## A crystal with the wanted substitution energy among iron-doped crystals

Question: which of 11 iron-doped crystals reaches a substitution energy of 1.57 eV, to within 0.05 eV? Candidates are run one after another with MACE-MPA-0+D3(BJ) in MACE.

The distance to the site's neighbours of every candidate is already known from earlier calculations:

```
candidate    crystal structure                                                              defect  mean distance to neighbours (Å)
Co8Si7Ge                    R3                                          Fe-doped, cell of 32 atoms                            2.510
Ga3Te2Se                  C2/m                                          Fe-doped, cell of 36 atoms                            2.485
Al2Ru                     Fddd                                          Fe-doped, cell of 48 atoms                            2.593
Mo4Te3Se2S3               P3m1                                          Fe-doped, cell of 36 atoms                            2.500
WMo3S8                    Pmm2                                          Fe-doped, cell of 24 atoms                            2.285
Ga3In2As4P                 R3m                                          Fe-doped, cell of 30 atoms                            2.392
Ga3AlAs4                    Pm                                          Fe-doped, cell of 32 atoms                            2.379
WMoSe2S2                 P-3m1                                          Fe-doped, cell of 36 atoms                            2.364
W2SeS3                    P3m1  Fe-doped, +1% biaxial strain in the (0001) plane, cell of 24 atoms                            2.333
Ga4Te3S                     Cm                                          Fe-doped, cell of 32 atoms                            2.506
WMo2S6                      Cm                                          Fe-doped, cell of 27 atoms                            2.277
```

Earlier results for iron-doped crystals show that those with a larger distance to the site's neighbours mostly have a lower substitution energy. This helps decide which candidate to try next. First up is Fe-doped WMo3S8. Its substitution energy comes out at 2.30 eV. That is too high, so next comes a crystal with a larger distance to the site's neighbours: Fe-doped Ga3In2As4P, at 2.392 Å. It gives 1.38 eV. From the last two results, a straight line suggests a distance to the site's neighbours of roughly 2.370 Å. We try Fe-doped WMoSe2S2 (2.364 Å), the nearest remaining, and get 1.56 eV. So this is the crystal we were looking for.